SrNbO3 (cubic perovskite): reaching a target mean nearest-neighbour distance by varying the biaxial strain in the (110) plane

For SrNbO3 (cubic perovskite), the task is to find the biaxial strain in the (110) plane at which the mean nearest-neighbour distance comes to 2.1488 Å, give or take 0.0020 Å. The runs were done with PBEsol in Quantum ESPRESSO 7.5. Keep in mind that we can only run the calculations at -2.25, -1.5, -0.75 and 0 %, so the answer has to be one of those settings.

The first run, at 0 %, gives 2.1759 Å. The current result is too high, and stretching a crystal usually moves its atoms apart. Putting those two together, the next setting to try was -0.75 %. It gave 2.1654 Å. If the value changed linearly, the target would be reached near -1.94 %. So the next run is at -2.25 %, the nearest setting available, giving 2.1446 Å. The results at -2.25 % and -0.75 % bracket the target. A run at -1.5 %, between them, gives 2.1550 Å. No setting hits the target. The results for -2.25 % and -1.5 %, which are neighbours in the range, bracket 2.1488 Å, but neither is within the tolerance. The closer of the two is -2.25 %, at 2.1446 Å. A straight line between them reaches 2.1488 Å at about -1.95 %.

For reference, here is every run in the order it was done.

```
strain (%),mean nearest-neighbour distance (Å)
0,2.1759
-0.75,2.1654
-2.25,2.1446
-1.5,2.1550
```